At which strain along [001] under uniaxial stress does the mean nearest-neighbour distance of ZnAl4Pt (I422) come to 2.580 Å, within 0.001 Å? This is determined here by calculations with LDA, carried out in VASP. Runs can be performed at -1.6, -0.8, 0, +0.8 and +1.6 %, and at no settings in between.

We start at 0 %, where the calculation yields 2.584 Å.

At this point the result is too high. It is known that stretching a crystal usually moves its atoms apart. This points the search toward -0.8 %, where the value is 2.578 Å.

Both neighbouring settings, -0.8 % and 0 %, miss the tolerance, although the target of 2.580 Å lies between their results. The search therefore reports -0.8 % as the closest, with 2.578 Å. Interpolating linearly between the two results gives an estimate of about -0.53 %.